To find the strain along [1-100] under uniaxial stress at which Ga3AlAs4 (R3m) attains a volume per atom of 23.93 Å³, within 0.03 Å³, we performed a series of PET-OMat-S calculations with UPET. Since runs are possible only at 0, +1.5, +3 and +4.5 %, the answer is restricted to these values.

Starting at 0 %, we obtain 23.74 Å³. It is known that stretching a crystal usually gives it more volume. As the current result was too low, this pointed to +1.5 % as the next setting, and the run there gave 23.94 Å³.

This is close enough to the target of 23.93 Å³ to fall within the tolerance, which ended the search. Interpolation between the existing runs indicates that exactly 23.93 Å³ corresponds to a setting of about +1.42 %.